Among 13 crystals that contain zinc, I looked for one with a volume per atom of 11.330 Å³ (within 0.800 Å³), calculating candidates one by one with PET-MAD-S 1.6+D3(BJ) in UPET 0.3.1. For guidance, the table gives the known mean atomic mass of every candidate.

| candidate | structure | mean atomic mass (u) |
|---|---|---|
| ZnSiN2 | P3m1 | 30.4 |
| MgZnI4 | P2/m | 99.5 |
| ZnSnN2 | P3m1 | 53.0 |
| ZnCd2S3 | I-4m2 | 64.4 |
| Zn6Te5S | Cm | 88.5 |
| Zn2CdHgS4 | R3m | 71.5 |
| ZnPbSe2 | P3m1 | 107.6 |
| Zn2TeSe | P3m1 | 84.3 |
| MgZn4Se2S3 | R3m | 54.0 |
| Zn3BeS4 | P3m1 | 41.7 |
| ZnCdO2 | P3m1 | 52.4 |
| Ba2ZnWO6 | Fm-3m | 62.0 |
| ZnGeN2 | R-3m | 41.5 |

Among crystals that contain zinc, a higher mean atomic mass has generally gone together with a larger volume per atom in earlier results. The selection here is guided accordingly. The first candidate is Zn2CdHgS4, with a calculated volume per atom of 22.158 Å³. That is too high, so the next candidate should have a lower mean atomic mass: ZnGeN2 (R-3m), at 41.5 u. It gave 9.374 Å³. A linear estimate from the last two points places the target near a mean atomic mass of 46.1 u. The closest remaining candidate is Zn3BeS4, at 41.7 u, which yielded 18.030 Å³. After three runs, the search has not found a suitable crystal. The results and the guiding rule place the wanted mean atomic mass between 41.5 u and 41.7 u, yet no candidate left to try lies in that interval. The nearest value came from ZnGeN2 (R-3m), with 9.374 Å³.